The aim is to find the volume per atom that gives PbTe (rock salt) a pressure of 2.4 GPa, to within 0.2 GPa. Runs with r2SCAN+D4 in VASP settle the question. Runs are available only at the following settings: 31.705, 32.38, 33.055, 33.73 and 34.404 Å³.

At 31.705 Å³, the starting point, the result is 4.3 GPa. At this point the value is too high. We know that a smaller volume means a higher pressure. Following that, the next choice is 33.055 Å³, and the result is 1.9 GPa. Since the target falls between the values at 31.705 Å³ and 33.055 Å³, 32.38 Å³ is tried next. The result is 3.0 GPa. The search ends without a match. Settings 32.38 Å³ and 33.055 Å³ are neighbours, and the target of 2.4 GPa falls between their results, yet both miss the tolerance. The nearer one is 33.055 Å³, which gives 1.9 GPa. Drawing a straight line between the two results puts 2.4 GPa at roughly 32.75 Å³.

All runs from this section are collected below, in the order in which they were made.

```
volume per atom (Å³),pressure (GPa)
31.705,4.3
33.055,1.9
32.38,3.0
```